The aim here is to find the thickness of a film with (100) faces at which MgF2 (rutile) has an ionisation energy of 11.353 eV, to within 0.001 eV, using HSE06@PBE in GPAW 26.7.0. The geometries were taken from an earlier relaxation carried out with PBE. Runs are only possible at the following settings: 4.7, 7, 9.4 and 11.7 Å.

A first calculation at 7 Å yields 11.319 eV. That falls short of the target, but with one point we cannot say which way to move. A run at 4.7 Å gives 11.277 eV. That moved away from the target, so we turn around and try 9.4 Å, which yields 11.354 eV. This is close enough to the target of 11.353 eV, within the tolerance, and the search ends after three runs.